### Selecting films that contain indium by band gap

Among 14 films that contain indium, the one sought has a band gap of 0.672 eV, allowing 0.050 eV. Its band gap is obtained candidate by candidate with PBEsol in GPAW. Below, the mean nearest-neighbour distance of each candidate is given as found in earlier calculations.

| candidate | crystal structure | film | mean nearest-neighbour distance (Å) |
|---|---|---|---|
| AlInS3(11-20) | R3c | 6.3 Å | 2.3364 |
| ScInN2(100) | C2/m | 4.8 Å | 2.1120 |
| In2AsP(110) | I-42d | 6.3 Å | 2.5542 |
| AlIn2P3(010) | Imm2 | 12.2 Å | 2.4234 |
| MgIn2(0001) | – | 7 Å, In at the surface | 2.9604 |
| YScInN3(010) | Imm2 | 7.0 Å | 2.2713 |
| GaIn2As3(100) | I-4m2 | 8.4 Å | 2.5420 |
| InBi(100) | P4/nmm | 14.7 Å | 3.0877 |
| InMo3Te3(0001) | P6_3/m | 4.6 Å | 2.7042 |
| LaIn3(111) | Cu3Au type | 10.9 Å | 3.2231 |
| InCuAg2(100) | I-4m2 | 8.1 Å | 2.7470 |
| ScInSe3(11-20) | P6_3/mmc | 6.5 Å | 2.5594 |
| AlIn3As2P2(010) | Cm | 4.1 Å | 2.4358 |
| GaInAs2(11-20) | R3m | 6.2 Å | 2.5009 |

Within films that contain indium, earlier results link a larger mean nearest-neighbour distance to a smaller band gap in most cases, which guides the choice of candidates.

Starting with LaIn3(111) gives 0.000 eV. The value is below the target. A candidate with a smaller mean nearest-neighbour distance, InCuAg2(100) at 2.7470 Å, gives 0.000 eV. Since the result falls short of the target, AlInS3(11-20) follows, its mean nearest-neighbour distance being smaller at 2.3364 Å. The result is 1.242 eV. Linear estimate: a mean nearest-neighbour distance near 2.5248 Å. The closest remaining candidate is GaIn2As3(100), at 2.5420 Å, with a result of 0.834 eV. On a straight line through the previous two results, the target falls at a mean nearest-neighbour distance of about 2.6236 Å. Next is ScInSe3(11-20) (2.5594 Å), giving 0.776 eV. Too high a value calls for a larger mean nearest-neighbour distance. The candidate InMo3Te3(0001), with 2.7042 Å, is calculated next and gives 0.000 eV. After six runs, the search ends without a match. The guiding rule and the values obtained place the mean nearest-neighbour distance of the wanted crystal between 2.5594 Å and 2.7042 Å, yet no candidate left untried has a value in this interval. Closest was ScInSe3(11-20), with 0.776 eV.